We searched for the pressure that brings the density of MnRuAs (P-62m) to 9.172 g/cm³ within 0.010 g/cm³, calculating each setting with PBEsol in VASP. The available runs are restricted to 0, 1.5, 3, 4.5 and 6 GPa, and intermediate settings were not computed.

We started at 0 GPa, which gives 8.971 g/cm³. So far the result is too low. Because pressure raises the density, the search continued with 3 GPa and obtained 9.111 g/cm³. A linear estimate from the last two runs points to about 4.3 GPa. We used 4.5 GPa, as near to this as possible, and found 9.178 g/cm³. The target, 9.172 g/cm³, is thus reached within the tolerance after three runs, and the search ends.